Among 9 films with (010) faces that contain selenium, which one has an ionisation energy of 6.676 eV, to within 0.060 eV? Candidates are calculated one after the other with HSE06 in VASP 6.6.1. The atomic positions and cell parameters were fixed at the result of a preceding relaxation with PBE. The table below lists the previously calculated band gap for each of the candidates.

| candidate | crystal structure | film | band gap (eV) |
|---|---|---|---|
| Cd3TeSeS(010) | Cm | 8.8 Å | 2.3 |
| Pb6SeS5(010) | C2/m | 19.2 Å | 0.8 |
| Ge5Te3SeS(010) | Cm | 6.2 Å | 1.1 |
| Sb4Te3Se3(010) | C2/m | 8.3 Å | 1.5 |
| Si4SeO7(010) | – | 9 Å, Se at the surface | 1.7 |
| BiSeI(010) | Pnma | 4.2 Å | 2.8 |
| Si2SeC2O7(010) | – | 8 Å, Se at the surface | 3.6 |
| GeSe2(010) | Fdd2 | 22.1 Å | 2.0 |
| Sc2Se3(010) | Pnma | 7.6 Å | 2.5 |

Previous calculations on films with (010) faces that contain selenium show a tendency for the ionisation energy to be higher when the band gap is larger. This tendency informs the choice of the next candidate.

The first candidate is Si2SeC2O7(010), whose ionisation energy comes out as 6.768 eV. The target has been exceeded, which calls for a smaller band gap. The next candidate is Sc2Se3(010), with 2.5 eV, and the result is 6.697 eV. This crystal meets the criterion, and no further candidates need to be examined.